### Finding a target minimum direct gap among crystals that contain lead

Which of these 15 crystals that contain lead has a minimum direct gap of 1.09 eV, within 0.10 eV? Each candidate is calculated in turn, with PBE in GPAW. From earlier calculations, the formation energy is known for every candidate. It is listed below.

| candidate | structure | formation energy (eV/atom) |
|---|---|---|
| PbTe | rock salt | -0.4035 |
| ScTaPb2O6 | Pmm2 | -2.3272 |
| Si3Pb2C5 | Cm | 0.5467 |
| LaTaPb2O6 | Amm2 | -2.2301 |
| SnPb2Se2S | P3m1 | -0.5059 |
| SnPb2Te4 | Ama2 | -0.2325 |
| CaAl4PbSe8 | P422 | -0.9961 |
| Pb6Se5O | C2/m | -0.5695 |
| PbBPF10 | P-62m | -2.6202 |
| Pb3SeS2 | P-3m1 | -0.5501 |
| MgPb4Se2S3 | Cm | -0.6827 |
| ZrHf2Pb3O9 | Cmm2 | -2.4876 |
| CaAl4PbS8 | P422 | -1.1781 |
| HfTi2Pb3O9 | Cmmm | -2.3213 |
| Ge3Pb2C5 | C2 | 0.8341 |

Earlier results for crystals that contain lead show a trend. Those with a higher formation energy mostly have a smaller minimum direct gap. This guides the choice.

Start with Ge3Pb2C5. Result: 0.97 eV.

The value falls short. The choice moves to a lower formation energy: Si3Pb2C5, at 0.5467 eV/atom. It gives 1.11 eV.

The tolerance is met, so this is the crystal we wanted.